The candidates are 13 films with (11-20) faces. The goal is an ionisation energy of 4.65 eV, within 0.05 eV. Each candidate is calculated separately with PBE in SIESTA. The crystal structures were relaxed beforehand with LDA. Earlier calculations give the band gap for every candidate. They are listed below.

```
candidate,crystal structure,film,band gap (eV)
ScAlO3(11-20),R3c,10.1 Å,3.983
Zr2HfS6(11-20),P-3m1,9.3 Å,0.487
ZnHgTeSe(11-20),R3m,4.2 Å,2.279
Si2Ge5C(11-20),P3m1,3.8 Å,0.475
GaAgO2(11-20),P3m1,6.2 Å,0.893
MgSnN2(11-20),R3m,10.1 Å,0.226
AlInSbAs(11-20),P3m1,6.4 Å,0.451
InAs(11-20),wurtzite,4.3 Å,1.849
InGaZnO4(11-20),R3m,4.9 Å,1.264
GaAlSb2(11-20),R3m,4.3 Å,1.312
Al3BAs4(11-20),R3m,3.8 Å,1.552
Zr2SN2(11-20),P6_3/mmc,7.1 Å,1.662
MgCdTe2(11-20),P3m1,4.5 Å,2.993
```

For films with (11-20) faces, earlier results show a trend. Where the band gap is larger, the ionisation energy is mostly higher. The choice of candidates follows this trend.

Candidate one is GaAgO2(11-20). It yields 6.00 eV. The result lies above the target. The search moves to a smaller band gap. The next candidate is MgSnN2(11-20), with 0.226 eV. It yields 4.65 eV. The target of 4.65 eV is met by this crystal. The search stops after two runs.